For InP (zinc blende), the density is to be brought to 4.51 g/cm³ within 0.03 g/cm³ by choosing the share of In replaced by Ga. Runs use PBEsol in the unnamed code. Calculations are limited to 0, 25, 50, 75 and 100 %.

The first run, at 100 %, gives 4.16 g/cm³. The first run used the setting at one end of the range, and its value was too low. Only settings on one side remain, so 50 % is next. It gives 4.52 g/cm³. That meets the target of 4.51 g/cm³ within the tolerance, so no further runs are needed.